Using r2SCAN+rVV10 in the unnamed plane-wave code, the formation energy of 8 crystals of space group I4/mmm that contain fluorine is calculated one at a time until one comes to −1.941 eV/atom, within 0.030 eV/atom.

The table below lists the mean nearest-neighbour distance for each candidate, taken from earlier calculations.

```
candidate     mean nearest-neighbour distance (Å)
In2CdF4                                    2.2613
In2NiF4                                    2.2218
Sr2Ti2P2OF2                                2.3367
Sr2Ti2Sb2OF2                               2.4158
MnIn2F4                                    2.2353
CrIn2F4                                    2.2224
Sr2Ti2Bi2OF2                               2.4336
Sr2Ti2As2OF2                               2.3622
```

The choice was guided by earlier results for crystals of space group I4/mmm that contain fluorine, where those with a larger mean nearest-neighbour distance mostly had a lower formation energy.

1. I started with Sr2Ti2Sb2OF2, which gave −2.504 eV/atom.
2. Since the result is below the target, I moved to a smaller mean nearest-neighbour distance and took MnIn2F4 (2.2353 Å), which gave −2.202 eV/atom.
3. The value is too low, so the next choice was In2NiF4, whose mean nearest-neighbour distance is smaller at 2.2218 Å. It came out at −1.940 eV/atom.

That matches the target of −1.941 eV/atom within the tolerance, so this is the crystal I was looking for. It took three runs to find it.